**Finding a target mean nearest-neighbour distance among crystals that contain antimony**

To find, among 9 crystals that contain antimony, the one with a mean nearest-neighbour distance of 2.71 Å, within 0.02 Å, I calculated the candidates one by one using PET-OMAD-S in UPET 0.3.1. Below is a table of the candidates with their mean atomic mass, known in advance.

```
candidate,structure,mean atomic mass (u)
Ga2SbN,P-4m2,69
PdPtPbSb,P3m1,158
Na3SbS3,R3c,41
K3Cu3Sb2,R-3m,69
Sb2PS2,C2/m,68
InAlSb2,P-4m2,96
SbAs3,Pm,87
GaInSbP,Ima2,84
InGeSbTe4,I-4m2,117
```

Earlier results for crystals that contain antimony show that those with a higher mean atomic mass mostly have a larger mean nearest-neighbour distance, and I used this to guide the choice. The first candidate was Ga2SbN, with a mean nearest-neighbour distance of 2.19 Å. That is too low, so next I took a crystal with a higher mean atomic mass: InGeSbTe4, whose mean atomic mass is 117 u. It gave 2.95 Å. On a straight line through the previous two points the target falls at a mean atomic mass of about 102 u. Taking the nearest candidate left, InAlSb2 (96 u), gave 2.71 Å. That matches 2.71 Å, so this crystal is the one the search was after.